**Finding a crystal with a chosen ionisation energy among films with (010) faces**

This section searches 13 films with (010) faces for an ionisation energy of 5.832 eV, with a tolerance of 0.040 eV. The ionisation energy is calculated for each candidate in turn, with r2SCAN in the unnamed plane-wave code. All structures used here had previously been relaxed with PBE. The table below lists the band gap of every candidate, taken from earlier calculations.

\begin{tabular}{lrrr}
\hline
candidate & crystal structure & film & band gap (eV) \\
\hline
CuAsS(010) & Pnma & 5.7 Å & 1.1 \\
Ga3InN4(010) & Cm & 6.6 Å & 1.5 \\
Cd5Te4Se(010) & R3m & 9.3 Å & 1.7 \\
GaIn5As6(010) & Cm & 13.0 Å & 0.8 \\
YTaPb2O6(010) & Amm2 & 12.4 Å & 2.9 \\
K2NaAlAs2(010) & Ibam & 7.6 Å & 1.0 \\
Cd2HgTe2Se(010) & Imm2 & 6.9 Å & 1.4 \\
Ga2InAs3(010) & Imm2 & 18.7 Å & 0.8 \\
Mg2ZnCdO4(010) & Cm & 8.4 Å & 2.0 \\
Mg3Zn4Cd2O9(010) & – & 15 Å, Cd at the surface & 1.3 \\
Li2VO3(010) & Cc & 8.5 Å & 0.4 \\
BaAu2PbO4(010) & C2/m & 3.8 Å & 0.8 \\
MgCd3O4(010) & Cm & 5.3 Å & 1.6 \\
\hline
\end{tabular}

Earlier results for films with (010) faces show that those with a larger band gap mostly have a higher ionisation energy. This guides the choice of the next candidate.

The first candidate is CuAsS(010), with an ionisation energy of 5.091 eV. Since the value is too low, the search turns to a larger band gap, choosing MgCd3O4(010) (1.6 eV). It gives 5.882 eV. Too high, so Ga3InN4(010) is tried next, with a smaller band gap of 1.5 eV. Its result is 5.832 eV. Since the value is within the tolerance, this crystal is the answer, and no further crystals need to be checked.